## Finding the pressure that gives Al3Pt2 (P-3m1) a chosen shortest interatomic distance

For Al3Pt2 (P-3m1), the question is which pressure brings the shortest interatomic distance to 2.484 Å, within 0.003 Å. Runs with PBEsol in the unnamed code settle it. We are restricted to the settings -2, -1, 0, 0.3, 0.7, 1.5, 3, 5, 7.5 and 10 GPa, since these are the only ones for which calculations can be run.

The first run, at 0 GPa, gives 2.499 Å.

The value so far is too high. Since pressure usually brings the atoms closer together, the next setting lies on the side that corrects this, and it is 5 GPa. It gives 2.475 Å.

A linear estimate from the last two runs places the target near 3.13 GPa. We take the nearest available setting, 3 GPa, and obtain 2.485 Å.

This is close enough to the target, and no further run is needed.

The table below lists every run described above, in the order in which it was made.

| pressure (GPa) | shortest distance (Å) |
|---|---|
| 0 | 2.499 |
| 5 | 2.475 |
| 3 | 2.485 |